Our target is a band gap of 1.225 eV, with a tolerance of 0.060 eV, somewhere among 14 crystals of space group C2/m. We calculate the candidates one by one with SCAN in VASP 6.6.1. The relaxation of the structures was carried out with PBE+D3(BJ), before the calculations reported here. We already have the mean atomic mass for all candidates, as listed here.

| candidate | mean atomic mass (u) |
|---|---|
| GaCuBr4 | 75.5 |
| InS | 73.4 |
| InCuBr4 | 83.0 |
| NbSe2Br2 | 82.1 |
| NiPS3 | 37.2 |
| Sb4Te3S3 | 96.6 |
| InTe | 121.2 |
| TiSnSe2S2 | 64.8 |
| NbS2Br2 | 63.4 |
| BiSe2 | 122.3 |
| InAuCl4 | 75.6 |
| InSe | 96.9 |
| InSbTe3 | 123.9 |
| Sb2Se3 | 96.1 |

In earlier results for crystals of space group C2/m, the band gap has mostly been smaller where the mean atomic mass is higher, so the mean atomic mass serves as a guide for picking candidates.

The first candidate is InTe, and its band gap comes out as 0.247 eV.

The target lies above this result, so the search continues with InAuCl4, which has a lower mean atomic mass of 75.6 u. It yields 1.195 eV.

Since this matches 1.225 eV within the tolerance, the search ends with this crystal.